You vary the biaxial strain in the (010) plane for Ta3CN2 (Amm2) until its density comes to 13.889 g/cm³ within 0.010 g/cm³. The calculations run in UPET 0.3.1 with PET-OMAD-S. For this task, you pick your runs from 0, +0.5, +1 and +1.5 % and from nothing else.

The search begins at +0.5 %, which gives 13.975 g/cm³. So far the result is too high. We know that stretching a crystal usually lowers its density. This tells us which side to search, and the next run uses +1.5 %, which gives 13.797 g/cm³. The last two runs, joined by a straight line, suggest about +0.98 %. The closest available choice is +1 %, and it yields 13.886 g/cm³. That meets the target within the tolerance. The search ends here, after three runs.